Task: find the biaxial strain in the (001) plane at which CdZnS2 (P-4m2) has a volume per atom of 22.67 Å³ (tolerance 0.03 Å³). Method: Stillinger-Weber, in LAMMPS. Only the settings 0, +0.75, +1.5 and +2.25 % are available for calculation.

First run, at 0 %: 22.16 Å³. The value so far is too low. Since stretching a crystal usually gives it more volume, the next setting is +1.5 %, on the side this indicates. It gives 22.50 Å³. Estimate (straight line, last two runs): +2.25 %. Available setting closest to it: +2.25 %, with 22.66 Å³. The target is 22.67 Å³, and this result is within the tolerance. Total: three runs.